## Matching the mean nearest-neighbour distance of Cu3AuSn4 (C2/m) to a target by changing the biaxial strain in the (100) plane

At which biaxial strain in the (100) plane does the mean nearest-neighbour distance of Cu3AuSn4 (C2/m) reach 2.6035 Å, within 0.0007 Å? We answer this with PET-MAD-S 1.6 calculations in UPET. The available settings are -2.4, -1.6, -0.8 and 0 %. No other settings can be run.

First run: 0 %, giving 2.5998 Å. The first run used a setting at one end of the range. Its result was too low. Only settings on one side remain, so the next run uses -1.6 %. It gives 2.6048 Å. The target lies between the results at -1.6 % and 0 %. The next run is at -0.8 %, between the two. It gives 2.6011 Å. The results for -1.6 % and -0.8 % lie on either side of 2.6035 Å. The two settings are neighbours, and both results miss the tolerance. -1.6 % is the closest, with 2.6048 Å. A straight line between the results reaches the target at roughly -1.32 %.